You vary the volume per atom for Ge (Pm-3m) until its pressure comes to -4 GPa within 1 GPa. The calculations run in VASP 6.6.1 with RPBE. For this task, you pick your runs from 18.034, 18.854, 19.674, 20.493 and 22.133 Å³ and from nothing else.

At 18.034 Å³, the first calculation yields 11 GPa. So far the result is too high. We know that a smaller volume means a higher pressure. This tells us which side to search, and the next run uses 18.854 Å³, which gives 6 GPa. From a linear estimate, the target lies at about 20.49 Å³. You run the nearest setting, 20.493 Å³, which gives 0 GPa. A straight line through the two latest points meets the target at roughly 21.59 Å³. At 22.133 Å³, the nearest setting, the result is -4 GPa. With this result the search is complete.

Here are all the runs so far, listed in the order in which they were done.

| volume per atom (Å³) | pressure (GPa) |
|---|---|
| 18.034 | 11 |
| 18.854 | 6 |
| 20.493 | 0 |
| 22.133 | -4 |